# Pressure as a means of setting the lattice parameter a of HgPbTe2 (R-3m)

At what pressure does the lattice parameter a of HgPbTe2 (R-3m) reach 4.4798 Å, within 0.0040 Å? We answer this with r2SCAN calculations in VASP 6.6.1. Runs are limited to 0, 1, 2 and 3 GPa, and no intermediate settings are available.

The initial calculation at 3 GPa yields 4.3991 Å. Physically, pressure usually shortens the lattice parameters. As the value so far is too low, the next run was made with 1 GPa, which yields 4.4506 Å. The last two results define a straight line that meets the target at about −0.1 GPa. At 0 GPa, the nearest setting available, the value is 4.4806 Å. This lies within the tolerance, and the search is complete after three runs in total.